The search covers 13 crystals that contain cobalt, with the goal of a formation energy of −0.8022 eV/atom within 0.0400 eV/atom. One candidate at a time is calculated with PBEsol, run in VASP.

For each candidate, the mean nearest-neighbour distance has been computed before. The following table lists these values.

| candidate | structure | mean nearest-neighbour distance (Å) |
|---|---|---|
| Co2W | P6_3/mmc | 2.42 |
| Co3Ag | Cu3Au type | 2.57 |
| HfCoNiSi2 | P4/nmm | 2.35 |
| Ta4CoRuMo2 | R-3m | 2.70 |
| Mn3GaCo3Ge | P4mm | 2.43 |
| VAlCo2 | P4/mmm | 2.45 |
| Al4CoCu2Pt | Cmmm | 2.52 |
| CoAuO2 | R-3m | 1.95 |
| MnCo2Pd5 | Cmmm | 2.66 |
| CoCuAg2 | P4/mmm | 2.69 |
| Al2Co | I4_1/amd | 2.44 |
| CoNiTe2 | P-3m1 | 2.58 |
| Co3Cu4 | R-3m | 2.47 |

Previous work on crystals that contain cobalt indicates that a larger mean nearest-neighbour distance usually accompanies a higher formation energy. This relation helps decide which candidate to try next.

For CoCuAg2, the first candidate, the result is 0.2973 eV/atom. The value is above the target. The next candidate therefore has a smaller mean nearest-neighbour distance: CoAuO2, at 1.95 Å, gives −0.8128 eV/atom. This is the crystal the search was looking for, so no further candidates need to be checked.